This search looks for a crystal with a minimum direct gap of 0.961 eV, within 0.040 eV, among 12 crystals of three elements. Each candidate is calculated separately with optB88-vdW as implemented in SIESTA. The crystal structures had been relaxed beforehand with r2SCAN+D3(BJ).

The candidates and their known mean atomic mass are listed below.

```
candidate	structure	mean atomic mass (u)
GaInSe2	P3m1	86
In3Se2S	Cm	89
W2SeS3	Imm2	90
Mo2SeS3	P2_1/m	61
AsPO4	Pnma	28
B2PN	Amm2	17
MgSn5O6	P4mm	59
Ga8Se5S3	Cm	66
ZnSn5O6	P4mm	63
Sn2Se3S	Pc	84
PtSn2S6	C2/m	69
HfSeS	P2_1/m	97
```

Among crystals of three elements, a higher mean atomic mass has in earlier results mostly gone with a smaller minimum direct gap, and the choice is made accordingly.

For the first candidate, W2SeS3, the minimum direct gap comes out as 1.389 eV.

The result is too high. The next candidate therefore has a higher mean atomic mass: HfSeS, at 97 u, which gives 0.944 eV.

With this result the target of 0.961 eV is met within the tolerance, and the search among the crystals ends here.